# Searching crystals that contain aluminium for a target volume per atom

Target: a volume per atom of 22.7 Å³, within 0.6 Å³, from a pool of 13 crystals that contain aluminium. Each run covers one candidate, using PBE in the unnamed plane-wave code.

Known values of mean atomic mass for all candidates:

```
candidate  structure  mean atomic mass (u)
Al3B2Sb         P3m1                 37.39
Al3Si2N3        Pmm2                 22.39
Al4Ni         P4/nmm                 33.32
Y2AlN3         P-3m1                 41.14
Al2Tl           Pmmm                 86.11
Al2GaSb3      P6/mmm                 81.49
Al3Ni2        P4/mbm                 39.67
Al2Cu         I4/mcm                 39.17
GaAl3As4          Pm                 56.29
Al5Cl2        P6/mmm                 29.40
Al6N            P3m1                 25.13
Li2AlO2        P-3m1                 14.57
Al3NiSn       P4/mmm                 51.67
```

The choice is guided by earlier results for crystals that contain aluminium: where the mean atomic mass is higher, the volume per atom is mostly larger as well.

A first run on Y2AlN3 yields 12.7 Å³. Too low. Moving to a higher mean atomic mass, we try Al2GaSb3 (81.49 u) and get 28.3 Å³. The value lies above the target. Next is GaAl3As4, whose mean atomic mass of 56.29 u is lower, and it gives 23.6 Å³. A straight line through the last two results puts the target at a mean atomic mass of about 51.46 u. Of the candidates left, Al3NiSn comes nearest with 51.67 u, and it gives 19.0 Å³. Of all the crystals tried in four runs, GaAl3As4 came closest, at 23.6 Å³. The results and the rule guiding the search point to a mean atomic mass between 51.67 u and 56.29 u for the wanted crystal, yet no untried candidate lies in that window, so the search stops without a match.